At which thickness of a film with (100) faces does the band gap of ZnGeN2 (Pna2_1) reach 1.095 eV, within 0.020 eV? This is determined by calculations with optB88-vdW in CP2K 2026.2. Relaxation of the structures had been done with PBE in advance. The available settings are limited to 5.5, 8.3, 11 and 13.8 Å.

The first run is made at 13.8 Å. Result: 1.000 eV. 11 Å was chosen next, because the first run, made at one end of the range, had given a value that was too low and left settings on only one side. It gave 1.029 eV.

Right direction, too short a step. A run further on, at 8.3 Å, gives 1.087 eV. This meets the target of 1.095 eV within the tolerance. No further runs were made.

A record of all runs, in chronological order, is given below.

| thickness (Å) | band gap (eV) |
|---|---|
| 13.8 | 1.000 |
| 11 | 1.029 |
| 8.3 | 1.087 |